Ga4As3P (Amm2): volume per atom against biaxial strain in the (001) plane

At which biaxial strain in the (001) plane does the volume per atom of Ga4As3P (Amm2) come to 22.8 Å³? The answer is found by calculations with r2SCAN in the unnamed code. A deviation of up to 0.1 Å³ is accepted. Runs are possible only at the following settings: -3, -1.5, 0, +1.5 and +3 %.

A first calculation is made at 0 %. It returns 22.1 Å³.

The value so far is too low. Since stretching a crystal usually gives it more volume, the next setting is taken from the side this points to. That setting is +1.5 %. It gives 22.5 Å³.

Fitting a straight line to the last two runs gives an estimate of +2.6 %. The run is made at +3 %, the nearest available setting. The result is 22.8 Å³.

This meets the tolerance. The workflow ends the search.